Calculations with vdW-DF in SIESTA are used to find the biaxial strain in the (001) plane that gives Ba2SrTi3O9 (P4mm) a minimum direct gap of 2.286 eV, with a tolerance of 0.010 eV. Structural relaxation had been carried out beforehand with LDA. Runs are available at -0.8, 0, +0.8 and +1.6 % and at no intermediate or further settings.

A first run at 0 % results in 2.183 eV. Because the value is too low and one point does not give the direction, the next run is at -0.8 %. The result is 2.291 eV.

This meets the target within the tolerance. The search stops here, with two runs made in total. By interpolation between the runs, the value 2.286 eV corresponds to about -0.763 %.